## Finding the biaxial strain in the (010) plane at which SnO (Pmn2_1) attains a target volume per atom

This section determines the biaxial strain in the (010) plane at which SnO (Pmn2_1) has a volume per atom of 20.06 Å³, to within 0.07 Å³, using rVV10 calculations in the unnamed code. Only a fixed set of settings could be run, namely -2.4, -1.2, 0, +1.2 and +2.4 %.

A first run at 0 % resulted in 19.70 Å³. It is known that stretching a crystal usually gives it more volume. Because the current value was too low, this pointed to +1.2 % as the next setting, and the run there gave 20.05 Å³. Since this value lies within the tolerance, no further runs were needed, and the search took two runs in total.